Among 11 films with (110) faces, which has an ionisation energy of 5.7 eV, within 0.1 eV? To find out, we calculated the ionisation energy of one candidate at a time with PBE+D3 in Quantum ESPRESSO 7.5. The geometries entering these calculations come from a prior relaxation with PBE. Below, the candidates are listed together with their band gap from earlier calculations.

```
candidate           crystal structure                    film  band gap (eV)
NaCl(110)                   rock salt                   6.0 Å            4.0
InP(110)                  zinc blende                  10.5 Å            1.0
Sr3Ca6BiSb2P3(110)                  –  9 Å, Sb at the surface            0.3
In2SbP(110)                         –   9 Å, P at the surface            0.5
SiS2(110)                       I-42d                  13.4 Å            2.5
In2SbAs(110)                        –  9 Å, As at the surface            0.6
Cd2As2O7(110)                    C2/m                  16.7 Å            1.8
InSb(110)                           –  9 Å, Sb at the surface            0.7
BAs(110)                  zinc blende                  15.3 Å            0.3
AlCuS2(110)                     I-42d                   5.7 Å            1.1
SiC(110)                  zinc blende        15.5 Å, H-capped            1.7
```

In earlier results for films with (110) faces, the band gap and the ionisation energy mostly rise together, so that a larger band gap goes with a higher ionisation energy. We use this to pick candidates.

For the first candidate, SiS2(110), the calculation yields an ionisation energy of 6.8 eV. This is too high, so the next candidate should have a smaller band gap. We chose AlCuS2(110), with a band gap of 1.1 eV, which gives 5.7 eV. This crystal satisfies the target of 5.7 eV, which ends the search.